## Picking one of the crystals of space group P4/mmm that contain copper by its density

The task was to find a crystal with a density of 7.548 g/cm³, within 0.300 g/cm³, among 8 crystals of space group P4/mmm that contain copper. Calculations used PBEsol in GPAW, one crystal after another. The mean atomic mass was already known for every candidate. It is listed below.

| candidate | mean atomic mass (u) |
|---|---|
| Cu3Pt | 96.4 |
| Al4NiCu3 | 44.7 |
| Al2CoCu | 44.1 |
| Al3NiCu2 | 44.5 |
| LiCdCu6 | 62.6 |
| CuIr | 127.9 |
| CuPbSe2 | 107.2 |
| Al3Cu2Ir | 66.7 |

The choice followed earlier results for crystals of space group P4/mmm that contain copper. In these, the density was mostly higher where the mean atomic mass was higher. The search began with CuIr, which gave 16.418 g/cm³. The result was above the target. We chose Al4NiCu3, whose mean atomic mass was lower at 44.7 u. It gave 5.872 g/cm³. A straight line through the last two results put the target at a mean atomic mass of about 57.9 u. Of the crystals left, LiCdCu6 came nearest, with 62.6 u. It gave 8.305 g/cm³. The search ended without a match. The results so far and the search rule put the wanted mean atomic mass between 44.7 u and 62.6 u. No untried candidate lay in that range. The closest result was that of LiCdCu6, at 8.305 g/cm³.